A minimum direct gap of 3.1 eV, to within 0.1 eV, is sought among 14 crystals of space group P-3m1. Each candidate in turn is calculated with HSE06@PBE in GPAW. Each structure had first been relaxed with PBE+D3(BJ). The table below gives the known mean atomic mass of each candidate.

```
candidate,mean atomic mass (u)
W2SeS3,90
Zr2Hf3Se10,101
W2TeSe3,122
ZrHf2Se6,102
HfSnSe4,102
Hf3SnSe8,107
Al2SeS,41
Zr3HfS8,59
Hf2SnS6,74
ZnCd2I6,117
ZrSn2S6,58
Zr2Hf3S10,69
ZnCd2Cl6,56
ZnCd2Br6,86
```

In earlier results for crystals of space group P-3m1, a smaller minimum direct gap was mostly found where the mean atomic mass was higher. This relation, limited to crystals of space group P-3m1, is used to select candidates.

The first calculation, for ZrSn2S6, yields 2.4 eV.

Too low, so the search moves to a lower mean atomic mass. Al2SeS, at 41 u, yields 3.1 eV.

This crystal matches the target within the tolerance and is the one sought.